## Looking for the biaxial strain in the (001) plane that gives PbTiO3 (P4mm) the wanted volume per atom

Goal for PbTiO3 (P4mm): find the biaxial strain in the (001) plane at which its volume per atom reaches 12.905 Å³, within 0.004 Å³. We calculate this with PET-MAD-S 1.6 in UPET. The available settings are limited to 0, +0.8, +1.6 and +2.4 %, and the answer must be sought among these.

First run at +1.6 %: 12.912 Å³. Above target. A second run at +0.8 % should show the direction. It gives 13.007 Å³. The last step went the wrong way, so next is +2.4 %, on the other side. It gives 12.894 Å³. Between +1.6 % and +2.4 %, which sit next to each other among the available settings, the result passes through 12.905 Å³, but neither run lands within the tolerance. We keep +1.6 % as the closest, at 12.912 Å³. Drawing a straight line between the two gives about +1.91 % for the target.

All runs so far, in the order we ran them:

| strain (%) | volume per atom (Å³) |
|---|---|
| 1.6 | 12.912 |
| 0.8 | 13.007 |
| 2.4 | 12.894 |